## Screening films that contain zinc by ionisation energy

Goal: an ionisation energy of 6.37 eV, within 0.09 eV, among 14 films that contain zinc. Candidates are calculated singly with PBEsol in Quantum ESPRESSO 7.5. Previous calculations supply the band gap for all candidates. They are collected in the following table.

| candidate | crystal structure | film | band gap (eV) |
|---|---|---|---|
| V2Zn2O7(110) | C2/m | 15.1 Å | 2.13 |
| ZnBeTeS(010) | Cm | 9.7 Å | 1.95 |
| MnZnCl2F2(100) | Cmmm | 10.2 Å | 0.78 |
| MgZn3S4(100) | Pmn2_1 | 3.8 Å | 3.18 |
| ZnHgSe2(10-10) | P6_3mc | 7.2 Å | 0.66 |
| ZnSnTe3(11-20) | R3m | 4.2 Å | 0.87 |
| BaZnF4(110) | Cmc2_1 | 8.0 Å | 4.53 |
| ZnSe(10-10) | – | 14 Å, Se at the surface | 1.60 |
| ZnSnO3(001) | C2/m | 11.8 Å | 1.62 |
| Zn2SeS(100) | Pmn2_1 | 5.8 Å | 2.53 |
| ZnGeO3(11-20) | R3c | 7.5 Å | 1.22 |
| MgZn2CdS4(11-20) | P3m1 | 5.9 Å | 2.62 |
| HgZnTe2(11-20) | R3m | 8.9 Å | 1.09 |
| ZnGeN2(010) | P2_1/c | 12.7 Å | 1.53 |

Guide for the search: in earlier results for films that contain zinc, a larger band gap mostly came with a higher ionisation energy. First comes HgZnTe2(11-20), whose ionisation energy is 5.07 eV. This is too low, so the next candidate has a larger band gap: MgZn2CdS4(11-20), at 2.62 eV. It gives 6.21 eV. Below the target: the next choice is MgZn3S4(100), with a larger band gap of 3.18 eV, giving 6.37 eV. This is the crystal sought. It was found after three runs.